We want the pressure at which the volume per atom of Ta3NbO10 (Pm) reaches 13.800 Å³, within 0.050 Å³. SevenNet-l3i5+D3(BJ) calculations in SevenNet answer this. Only a fixed set of settings is available: 0, 5, 10, 15 and 20 GPa.

The first run, at 0 GPa, gives 14.118 Å³.

Our current result is too high. Because pressure lowers the volume per atom, we choose 5 GPa next. That run gives 13.784 Å³. This lies within the tolerance of the target, so the search ends.